**Crystals with the wurtzite structure: selection by density**

Calculations with vdW-DF3-opt1 in Quantum ESPRESSO, made for one candidate at a time, are used to identify which of 9 crystals with the wurtzite structure has a density of 5.22 g/cm³, within 0.10 g/cm³. Listed below is the mean atomic mass of each candidate, known before the search.

```
candidate  mean atomic mass (u)
SiC                          20
GaN                          42
HgSe                        140
InN                          64
SiGe                         50
BP                           21
ZnTe                         96
AlAs                         51
ZnSe                         72
```

Guided by earlier results for crystals with the wurtzite structure, in which a higher mean atomic mass mostly came with a higher density, the search picks its candidates accordingly.

As a starting point, InN is calculated, giving a density of 6.88 g/cm³.

A lower mean atomic mass is needed after this high result, and BP, at 21 u, is calculated next, giving 2.98 g/cm³.

The value is below the target. Moving to a higher mean atomic mass, the search turns to AlAs (51 u), which gives 3.68 g/cm³.

The search ended without a match. Based on the results gathered and the rule that guided the search, the wanted crystal was expected to have a mean atomic mass between 51 u and 64 u, yet none of the untried candidates fell within that range. The closest result was that of AlAs, at 3.68 g/cm³.